Aim: find which of 16 crystals that contain copper has a band gap of 3.94 eV, within 0.07 eV. The band gap is calculated with r2SCAN0 in VASP 6.6.1, one candidate at a time. The structures used here come from a relaxation with PBEsol. That step came first.

Each candidate's mean atomic mass is already available:

| candidate | structure | mean atomic mass (u) |
|---|---|---|
| ScGaCu2O4 | P-3m1 | 38.2 |
| ScAlCu2O4 | C2/m | 32.9 |
| KCuO2 | Cmcm | 33.7 |
| GaCuO2 | P6_3/mmc | 41.3 |
| Cs6CuAuO2 | P-6m2 | 109.0 |
| CuBr | wurtzite | 71.7 |
| TaCu3Te3Se | R3m | 104.2 |
| CuCl | wurtzite | 49.5 |
| K6CuAuO2 | P-6m2 | 52.7 |
| Cr2CuAgO4 | C2/m | 42.4 |
| Rb6CuAuO2 | P-6m2 | 80.5 |
| GaIn3Cu4O8 | P2/m | 49.8 |
| TaCu3As2I2 | Cmm2 | 96.9 |
| ScInCu2O4 | P-3m1 | 43.9 |
| CuCSN | P6_3mc | 30.4 |
| ScInCu2O4 | C2/m | 43.9 |

Earlier results for crystals that contain copper show a trend. Those with a higher mean atomic mass mostly have a smaller band gap. This guides the choice of candidates.

First candidate: TaCu3As2I2. Its band gap comes out at 1.92 eV. This is too low. The next choice is CuCSN, whose mean atomic mass is lower, at 30.4 u. It gives 3.93 eV. This crystal is the one sought. The search ends.